Runs with r2SCAN in the unnamed plane-wave code determine at which pressure the volume per atom of GaInCu2O4 (C2/m) comes to 11.81 Å³, within 0.03 Å³. Calculations can be run at 0, 2.5, 5 and 7.5 GPa only.

At 0 GPa the result is 12.27 Å³. The value so far is too high. Since pressure lowers the volume per atom, the next run uses 5 GPa, which gives 11.88 Å³. The step moved toward the target but fell short. At 7.5 GPa the result is 11.71 Å³. No setting meets the tolerance. The target of 11.81 Å³ lies between the results for the neighbouring settings 5 GPa and 7.5 GPa, but neither is close enough. The closer is 5 GPa, with 11.88 Å³. A straight line between the two reaches the target at about 6.0 GPa.